### Tuning the net spin moment per atom of CoRh (R-3m) by biaxial strain in the (0001) plane

Calculations with PBE in VASP 6.6.1 are used to find at which biaxial strain in the (0001) plane the net spin moment per atom of CoRh (R-3m) equals 1.111 μB, within 0.008 μB. Calculations are available only at -3, -1.5, 0, +1.5 and +3 %.

At 0 %, the first calculation gives 1.150 μB. The value is too high, and a single run does not tell which direction to take, so a second run follows at +1.5 %, giving 1.195 μB. Drawing a straight line through the last two results puts the target near −1.3 %. The run is made at −1.5 %, the nearest available setting, and gives 1.116 μB. That is close enough to the target of 1.111 μB, and the search stops here.

Each of the runs described so far appears in the table below, in the order in which it was carried out.

\begin{tabular}{lr}
\hline
strain (\%) & net moment per atom (μB) \\
\hline
0 & 1.150 \\
1.5 & 1.195 \\
-1.5 & 1.116 \\
\hline
\end{tabular}